## Biaxial strain in the (100) plane and the density of SiSe2 (Ibam)

Calculations with r2SCAN+D3(BJ) in VASP show at which biaxial strain in the (100) plane the density of SiSe2 (Ibam) comes to 3.687 g/cm³, within 0.010 g/cm³. We can compute results at -1.5, 0, +1.5 and +3 %, and at no other setting.

At +3 %, the first run yields 3.536 g/cm³. The current result is too low. Because stretching a crystal usually lowers its density, the search turned to 0 %, which gave 3.681 g/cm³. This is close enough to the target of 3.687 g/cm³. The search stops here.